# Screening crystals that contain gallium for a target band gap

The aim is to identify, among 14 crystals that contain gallium, a crystal whose band gap is 1.02 eV within 0.10 eV. Candidates are calculated sequentially with mBJ, using VASP 6.6.1. Before these calculations, all structures were relaxed with r2SCAN.

The candidates and their known mean atomic mass are listed below.

| candidate | structure | mean atomic mass (u) |
|---|---|---|
| GaInSe2 | I4/mcm | 86 |
| GaO | I4/mmm | 43 |
| AlGa3Sb4 | Amm2 | 90 |
| AlGaInSb3 | P1 | 96 |
| GaN | wurtzite | 42 |
| YGaO3 | R3c | 41 |
| AlGaIn4Sb6 | Pm | 107 |
| Al3GaIn2Sb6 | Cm | 93 |
| ScGaIn2O6 | Cm | 44 |
| Ga2HgSe4 | I-4 | 94 |
| Y3Sc2GaN6 | P2/m | 43 |
| GaAlAs2 | I-42d | 62 |
| Sc2AlGaS6 | Cm | 38 |
| GaInSb2 | P-4m2 | 107 |

Among crystals that contain gallium, a higher mean atomic mass has in earlier results mostly gone with a smaller band gap, and the choice is made accordingly.

1. The first calculation, for Ga2HgSe4, gives 1.89 eV.
2. With the value too high, the next choice is AlGaIn4Sb6, whose mean atomic mass of 107 u is higher. The calculation gives 0.46 eV.
3. Since the value falls short of the target, the search moves to a lower mean atomic mass and takes AlGaInSb3 (96 u). Its result is 0.98 eV.

With this result the target of 1.02 eV is met within the tolerance, and the search among the crystals ends here.